The question addressed here is what pressure gives Rh (fcc) a mean nearest-neighbour distance of 2.6746 Å, to within 0.0020 Å. Each step is a calculation with MEAM, carried out in LAMMPS 22 Jul 2025. The available settings are limited to 0, 2.5, 5, 7.5 and 10 GPa.

The first run, at 5 GPa, gives 2.6711 Å.

It is known that pressure usually brings the atoms closer together. As the value at this point was too low, 0 GPa was chosen next and returned 2.6870 Å.

As the target is bracketed by 0 GPa and 5 GPa, a calculation at the intermediate setting 2.5 GPa follows, giving 2.6789 Å.

The search closes with no setting found. 5 GPa gives the closest result, 2.6711 Å, and is one of the two neighbouring settings 2.5 GPa and 5 GPa whose results bracket 2.6746 Å. Joining those results with a straight line gives about 3.9 GPa for the target.